The target is a band gap of 7.63 eV, within 0.20 eV, among 12 crystals that contain silicon. Calculations with r2SCAN0 in VASP were done for one candidate at a time. Prior to the calculations reported here, each structure was relaxed with r2SCAN.

The following table lists the known mean atomic mass of each candidate.

```
candidate           mean atomic mass (u)
Si11Ge5 (Pm)                        42.0
ZrSiC2 (P3m1)                       35.8
Hf2SiN4 (spinel)                    63.0
ScAlSi2O7 (C2)                      21.8
Au2HgSiTe4 (I-42m)                 141.6
Si5Ge3 (Pmm2)                       44.8
Ca2AgAu3Si2S8 (P2)                  68.2
Ag2HgSiTe4 (I-42m)                 119.4
ScInSiGeO7 (P1)                     33.9
SiGeO4 (I4_1md)                     27.5
HfSiC2 (P3m1)                       57.6
Si7Sn (I-42m)                       39.4
```

Among crystals that contain silicon, previous results show that the band gap is mostly smaller where the mean atomic mass is higher, so the choice was guided by the mean atomic mass.

1. The first candidate is HfSiC2, and its band gap comes out as 2.83 eV.
2. As this is too low, a crystal with a lower mean atomic mass was needed, and ScAlSi2O7, at 21.8 u, gives 7.77 eV.

The result is within the tolerance of the target, which means this is the crystal being looked for. The search took two runs.